Which of these 11 crystals of space group R3 has a formation energy of -2.246 eV/atom, within 0.080 eV/atom? We calculate the formation energy one candidate at a time with PBE in VASP. The table below collects the mean nearest-neighbour distance of each candidate, taken from earlier calculations.

```
candidate,mean nearest-neighbour distance (Å)
NiAuSn2,2.65
HfCd2SnO6,2.12
Co3NiGe4,2.39
TiCr3O6,1.97
HfSi5C6,1.91
Co3NiSi4,2.33
Co3NiSn4,2.61
GaFe3O6,1.94
Al3GaPd4,2.57
Li2TaOsO6,1.97
LiTa2HO6,1.78
```

For crystals of space group R3, past results suggest that a higher formation energy usually comes with a larger mean nearest-neighbour distance. We pick candidates with that in mind.

Starting with Co3NiSn4, we get a formation energy of 0.031 eV/atom. That is too high, so we moved to a crystal with a smaller mean nearest-neighbour distance: LiTa2HO6, at 1.78 Å. It gives -2.219 eV/atom. This crystal meets the target of -2.246 eV/atom, which completes the search.